### Finding a crystal with a specified electron affinity among films that contain aluminium

We ask which of 15 films that contain aluminium has an electron affinity of 2.78 eV, within 0.05 eV. We compute the electron affinity for one candidate at a time with AM05 in SIESTA 5.4.2. All structures had been relaxed with PBEsol before these calculations. Known values of the band gap, from earlier calculations, are listed for each candidate in the table.

```json
[
  {"candidate": "LiAlH4(110)", "crystal structure": "P-43m", "film": "8.5 Å", "band gap (eV)": 3.59},
  {"candidate": "Al3GaO6(0001)", "crystal structure": "–", "film": "9 Å, Ga at the surface", "band gap (eV)": 4.09},
  {"candidate": "Al2GaIn2As5(11-20)", "crystal structure": "R3m", "film": "4.1 Å", "band gap (eV)": 1.78},
  {"candidate": "TaAlO4(010)", "crystal structure": "Pbcn", "film": "11.3 Å", "band gap (eV)": 3.23},
  {"candidate": "AlGaB2N4(11-20)", "crystal structure": "P3m1", "film": "4.3 Å", "band gap (eV)": 1.56},
  {"candidate": "AlGaInSb3(100)", "crystal structure": "Imm2", "film": "8.9 Å", "band gap (eV)": 0.74},
  {"candidate": "AlGaIn3P5(010)", "crystal structure": "Cm", "film": "8.1 Å", "band gap (eV)": 1.29},
  {"candidate": "AlSb(10-10)", "crystal structure": "wurtzite", "film": "3.8 Å", "band gap (eV)": 1.93},
  {"candidate": "AlAs(11-20)", "crystal structure": "wurtzite", "film": "10.0 Å", "band gap (eV)": 1.57},
  {"candidate": "Al2O3(11-20)", "crystal structure": "R3m", "film": "6.0 Å", "band gap (eV)": 4.05},
  {"candidate": "Ga3AlN4(11-20)", "crystal structure": "P3m1", "film": "6.3 Å", "band gap (eV)": 2.16},
  {"candidate": "Al2GaP2N(100)", "crystal structure": "Imm2", "film": "3.6 Å", "band gap (eV)": 1.28},
  {"candidate": "AlP(10-10)", "crystal structure": "wurtzite", "film": "10.0 Å", "band gap (eV)": 1.76},
  {"candidate": "AlGa2In2As5(11-20)", "crystal structure": "R3m", "film": "6.2 Å", "band gap (eV)": 0.37},
  {"candidate": "AlWN2(11-20)", "crystal structure": "P3m1", "film": "5.9 Å", "band gap (eV)": 0.34}
]
```

Previous results on films that contain aluminium indicate that the electron affinity is mostly smaller where the band gap is larger. The search relies on this trend. The search begins with Ga3AlN4(11-20). Its electron affinity is 3.61 eV. This exceeds the target. The next candidate has a larger band gap. We choose Al2O3(11-20), with 4.05 eV, which yields 2.72 eV. Since the value is below the target, we try LiAlH4(110), with a smaller band gap of 3.59 eV. This gives 2.80 eV. With this result inside the tolerance, the search identifies this crystal and stops.